### Searching crystals that contain niobium for a target effective hole mass

Can one of 12 crystals that contain niobium reach an effective hole mass of 1.88 mₑ? A match within 0.06 mₑ counts. We test candidates one after another with PBE+D3(BJ), run in the unnamed code.

The band gap of every candidate is already known from earlier calculations. Here they are.

| candidate | structure | band gap (eV) |
|---|---|---|
| NbSe2Br2 | C2/m | 0.6 |
| NaLiNb2Br12 | Pc | 1.5 |
| Nb2Se3SBr4 | Cm | 0.8 |
| NbInS4 | I-4 | 0.9 |
| NbAsS4 | I-4 | 0.4 |
| NbReSe2S2 | Cm | 0.5 |
| NbSbC2 | R3m | 0.3 |
| ScNbS4 | I-4 | 1.6 |
| NbReMoS6 | Cm | 0.5 |
| NbSbS4 | I-4 | 0.5 |
| Nb2SeS3Br4 | Cm | 1.1 |
| NbSeSBr2 | Cm | 1.0 |

For crystals that contain niobium, earlier results point one way. When the band gap is larger, the effective hole mass is mostly larger too. That helps decide which candidate to try.

First up is NbSe2Br2, with an effective hole mass of 1.67 mₑ. To bring the value up, we need a larger band gap. Nb2Se3SBr4 has 0.8 eV and gives 1.63 mₑ. Nb2Se3SBr4 breaks the rule of thumb. Its result is further from the target. Other things besides the band gap matter. The search continues. To bring the value up, we need a larger band gap. NbSeSBr2 has 1.0 eV and gives 1.66 mₑ. That is too low. So the next crystal should have a larger band gap. We pick Nb2SeS3Br4, with 1.1 eV. It gives 1.86 mₑ. This crystal is the one that was sought, and the search stops.